To find the biaxial strain in the (001) plane that gives InN (rock salt) a volume per atom of 12.717 Å³ (within 0.020 Å³), I ran MACE 0.3.16 with MACE-MPA-0 at several settings. We can only run it at -2.25, -1.5, -0.75 and 0 %.

At 0 %, the result was 12.931 Å³. So far the value is too high. Since stretching a crystal usually gives it more volume, the next setting should be −1.5 %. It gives 12.721 Å³. This lies within the tolerance of the target. The search took two runs.